We searched for the biaxial strain in the (001) plane at which FeCoNiPt (Pmmm) had a Fermi velocity of 3.697 ×10⁵ m/s, allowing a deviation of 0.010 ×10⁵ m/s. All runs used PBE in SIESTA 5.4.2. We could only run calculations at -2, -1, 0, +1 and +2 %, so we limited the search to these settings.

As a starting point we chose -2 %. The result was 3.741 ×10⁵ m/s.

We had started at one end of the range, and the result there was already too high. Because no setting lay further out on that side, the search could only continue in the other direction. The next run used -1 % and returned 3.669 ×10⁵ m/s. The search finished with no match. Between the neighbouring settings -2 % and -1 % the result passed through the target of 3.697 ×10⁵ m/s, but neither run came within the tolerance. The closer of the two was -1 %, which gave 3.669 ×10⁵ m/s. A straight line through both results reached the target at about -1.4 %.